For HfTi3O8 (Pm), we look for the biaxial strain in the (001) plane that brings the mean nearest-neighbour distance to 1.859 Å, within 0.001 Å. The runs are done with PBEsol in VASP. Runs can only be done at -2, -1, 0, +1 and +2 %. Nothing in between is available.

The search begins at -2 %, with a result of 1.846 Å.

So far the result is too low. It is known that stretching a crystal usually moves its atoms apart. This points to -1 % as the next setting, and it gives 1.851 Å.

A straight line through the last two runs reaches the target at about +0.6 %. The nearest available setting is +1 %, which gives 1.859 Å.

This meets the tolerance, which ends the search after three runs.